# Searching crystals of space group P-4m2 that contain arsenic for a given formation energy

This section looks for one among 8 crystals of space group P-4m2 that contain arsenic with a formation energy of -0.3460 eV/atom, within 0.0100 eV/atom. Candidates are calculated one at a time with PBEsol in VASP. The table lists each candidate with its mean atomic mass, which is already known.

```
candidate	mean atomic mass (u)
Ca6As2I3Br3	72.2
AlGa2In3As6	80.0
AlGa2As3	65.2
Al2Ga2As3P	56.1
GaIn3Sb2As2	100.9
Al3CuAs2S2	44.8
Al3CuAs2Te2	68.7
Al3CuAs2Se2	56.5
```

Earlier work on crystals of space group P-4m2 that contain arsenic gives a rule. A higher mean atomic mass mostly means a higher formation energy. The search follows this rule.

The first calculation is for Al3CuAs2S2. Its formation energy is -0.5999 eV/atom. The result is too low. The next candidate is Al2Ga2As3P, with a higher mean atomic mass of 56.1 u. It gives -0.4005 eV/atom. A straight line through the last two results puts the target at a mean atomic mass of about 59.2 u. Of the candidates left, Al3CuAs2Se2 comes nearest, at 56.5 u. It gives -0.5091 eV/atom. This is further from the target than before, although the rule of thumb said otherwise. The case of Al3CuAs2Se2 shows that the mean atomic mass is not all that counts. The search goes on. Since the value is too low, the next candidate should have a higher mean atomic mass. For AlGa2As3 (65.2 u), the result is -0.3510 eV/atom. This crystal fits. Four runs were made in all.